At which pressure does the lattice parameter a of GaBAsN (P-6m2) come to 3.2506 Å? The answer is found by calculations with PET-MAD-S 1.6+D3(BJ) in UPET. A deviation of up to 0.0007 Å is accepted. Runs are possible only at the following settings: 0, 0.5, 1, 1.5 and 2 GPa.

Run one uses 0 GPa. It yields 3.2605 Å. The value so far is too high. Since pressure usually shortens the lattice parameters, the next setting is taken from the side this points to. That setting is 0.5 GPa. It gives 3.2559 Å. A straight line through the last two runs reaches the target at about 1.08 GPa. The nearest available setting is 1 GPa. The run at 1 GPa gives 3.2519 Å. The value approached the target but did not reach it. The setting is moved further, to 2 GPa. There the value is 3.2453 Å. Since the target lies between the values at 1 GPa and 2 GPa, the search narrows to that range. The next setting is 1.5 GPa. It gives 3.2484 Å. No available setting meets the tolerance. The neighbouring settings 1 GPa and 1.5 GPa give results on either side of 3.2506 Å. Of the two, 1 GPa comes closest, with 3.2519 Å. Linear interpolation places the target near 1.19 GPa.